The aim is to find the biaxial strain in the (100) plane at which the density of K2NbSbO6 (Pmm2) reaches 5.034 g/cm³, within 0.010 g/cm³. Calculations with PET-OMat-S in UPET are used to answer this. Runs can be performed at -3, -2, -1 and 0 %, and at no settings in between.

We start at 0 %, where the calculation yields 4.867 g/cm³. At this point the result is too low. It is known that stretching a crystal usually lowers its density. This points the search toward −1 %, where the value is 4.947 g/cm³.

A straight line through the last two runs reaches the target at about −2.1 %. The nearest available setting is −2 %, which gives 5.028 g/cm³. This meets the target of 5.034 g/cm³ within the tolerance, so the search stops after three runs.